The question here is at which pressure the minimum direct gap of Zn3CdTe2Se2 (Pm) reaches 1.44 eV, within 0.01 eV. It is answered with HSE06@PBE calculations in GPAW. Atomic positions and cells were taken from a prior relaxation with r2SCAN. For this question the available runs cover 0, 0.5, 1 and 1.5 GPa only.

The search begins at 0 GPa, where the result is 1.41 eV. The opening run sat at the end of the available range and fell short of the target. Only one direction is left to try, so 0.5 GPa follows, with a result of 1.45 eV. This result lies within the tolerance, and the search ends. If one interpolates between the runs, the point where the value is exactly 1.44 eV lies near 0.375 GPa.